The lattice parameter a of MoSi2 (I4/mmm) should come to 3.1930 Å (tolerance 0.0020 Å). The pressure is varied, and each setting is calculated with PBE in CP2K 2026.2. Calculations are limited to 0, 1.5, 3, 4.5 and 6 GPa.

First run at 0 GPa: 3.2168 Å.

So far the value is too high. Known from physics: pressure usually shortens the lattice parameters. Next run uses 1.5 GPa and gives 3.2085 Å.

Drawing a straight line through the two latest results points to roughly 4.3 GPa. At 4.5 GPa, the nearest setting, the value is 3.1928 Å.

This meets the target of 3.1930 Å. Search ends.

For reference, here is the full list of runs so far, oldest first.

| pressure (GPa) | a (Å) |
|---|---|
| 0 | 3.2168 |
| 1.5 | 3.2085 |
| 4.5 | 3.1928 |